For ZrGa2 (Cmmm), the share of Zr replaced by Hf is adjusted until the lattice parameter b comes to 12.780 Å, within 0.002 Å. The lattice parameter b is calculated with PET-OMAD-S in UPET. Runs are available only at 0, 8.33, 12.5 and 25 %.

The first run, at 0 %, gives 12.802 Å. The starting setting was the most extreme one available. Its value exceeded the target. Settings on the far side do not exist, so the search moved the other way. With 12.5 %, the value is 12.780 Å. The target of 12.780 Å is reached within the tolerance. The search ends here after two runs.